# Volume per atom of Si3Ge2SnC2 (Cm) as a function of biaxial strain in the (010) plane

Here the volume per atom of Si3Ge2SnC2 (Cm) should come out at 16.02 Å³, within 0.02 Å³. The unknown is the biaxial strain in the (010) plane. We search for it with PET-OMAD-S runs in UPET. Calculations can be run at -1, -0.5, 0, +0.5 and +1 %, and at no other setting.

We start at 0 %. The result is 15.79 Å³. So far the value is too low. Since stretching a crystal usually gives it more volume, the search moves to +1 %. The result is 16.03 Å³. The target is met, so the search finishes. An interpolation between the runs puts the exact value of 16.02 Å³ at roughly +0.958 %.